## Finding the biaxial strain in the (010) plane that sets the in-plane stress of ZrTiPb2O6 (Pmm2)

We wish to know the biaxial strain in the (010) plane at which the in-plane stress of ZrTiPb2O6 (Pmm2) comes to 1.405 GPa, give or take 0.400 GPa. Calculations with PBE, carried out in VASP 6.6.1, will settle the question. The calculations can be carried out only at the following settings: -2.4, -1.2, +1.2 and +2.4 %.

We begin at +2.4 % and obtain 2.900 GPa. It is known that more stretching needs more tensile stress. With the present result too high, that points us towards -1.2 %, and the calculation there gives -1.872 GPa.

A straight line through the last two runs reaches the target at about +1.3 %. The nearest available setting is +1.2 %, which gives 1.578 GPa. This meets the target of 1.405 GPa within the tolerance, and the search ends after three runs.